A crystal with the wanted density of states near the Fermi level among crystals of space group I4mm

Among 8 crystals of space group I4mm, I'm looking for one whose density of states near the Fermi level comes to 0.47 states/eV per atom, within 0.01 states/eV per atom. Method: r2SCAN in GPAW 26.7.0, one candidate per run. Here is the volume per atom for each candidate, taken from earlier calculations.

| candidate | volume per atom (Å³) |
|---|---|
| SrPtSi3 | 18.606 |
| TiTaWC3 | 10.563 |
| SrPt2BiP | 22.292 |
| LaRhGe3 | 19.846 |
| Nb3RuCN2 | 11.755 |
| SrNi2BiP | 20.310 |
| WSiGe | 14.268 |
| LaRuGe3 | 19.906 |

For crystals of space group I4mm, previous results show the density of states near the Fermi level is mostly higher where the volume per atom is larger. We use this to pick the next candidate. SrPtSi3 goes first and comes out at 0.29 states/eV per atom. The result is below the target, so the next candidate should have a larger volume per atom. SrPt2BiP has 22.292 Å³ and comes out at 0.47 states/eV per atom. This result fits, so this crystal is the answer and the search ends.